# Effect of biaxial strain in the (111) plane on the band gap of MgO (rock salt)

At which biaxial strain in the (111) plane does the band gap of MgO (rock salt) equal 5.158 eV, within 0.050 eV? The question is answered by r2SCAN calculations in Quantum ESPRESSO 7.5. The crystal structures were relaxed beforehand with PBE, a different method from the one used for these values. The setting can take only the values -2.4, -1.2, 0, +1.2 and +2.4 %, and no others are available for calculation.

Starting at +2.4 %, the calculation gives 4.749 eV.

The value from the first run was too low, and that run already used an extreme setting. So the search can only go one way. 0 % comes next and gives 5.287 eV.

The target lies between the results at 0 % and +2.4 %, so the next run is made at +1.2 %, between them. It gives 5.015 eV.

The target value, 5.158 eV, falls between the results for 0 % and +1.2 %, which are neighbouring settings. Neither result lies within the tolerance, and the search therefore found no suitable setting. The setting 0 % comes closest, with 5.287 eV, and a linear estimate places the target near +0.6 %.